Using PBEsol in Quantum ESPRESSO 7.5, we look for the biaxial strain in the (0001) plane that brings the density of Ga2InBi2Sb (P3m1) to 6.67 g/cm³, within 0.01 g/cm³. You may choose only among -0.75, 0, +0.75 and +1.5 %, since no other settings can be run.

The search begins with a run at 0 %, which gives 6.71 g/cm³. To correct a value that is too high, we use the fact that stretching a crystal usually lowers its density. This leads to +1.5 %, and the run gives 6.58 g/cm³. The last two runs define a straight line, which crosses the target at about +0.46 %. At +0.75 %, the nearest available setting, the result is 6.65 g/cm³. Neither 0 % nor +0.75 % gives a result within the tolerance, although 6.67 g/cm³ lies between their results and no setting exists between them. Of the two, +0.75 % is closer, with 6.65 g/cm³. If we draw a straight line between the two results, it meets the target at about +0.50 %.

The table below lists all the runs described above, in the order in which they were carried out.

\begin{tabular}{lr}
\hline
strain (\%) & density (g/cm³) \\
\hline
0 & 6.71 \\
1.5 & 6.58 \\
0.75 & 6.65 \\
\hline
\end{tabular}